For WSeS (single layer), we look for the biaxial strain in its plane at which the film height equals 3.279 Å within a tolerance of 0.005 Å. The answer is found by running PET-OMat-S calculations in UPET at several settings. The settings available for runs are -2, -1, 0, +1 and +2 %, and each run uses exactly one of them.

At 0 %, the starting point, the calculation yields 3.252 Å.
This is too low, and a single run does not show which way to move, so a second run is made at +2 %, which gives 3.207 Å.
According to a linear estimate based on the last two runs, the target is reached at about -1.2 %. The nearest available setting is -1 %, where the result is 3.276 Å.
The target is reached at -1 %, with 3.276 Å. This took three runs in all.

The following table records each of the runs described above, kept in the order in which they were made.

\begin{tabular}{lr}
\hline
strain (\%) & height (Å) \\
\hline
0 & 3.252 \\
2 & 3.207 \\
-1 & 3.276 \\
\hline
\end{tabular}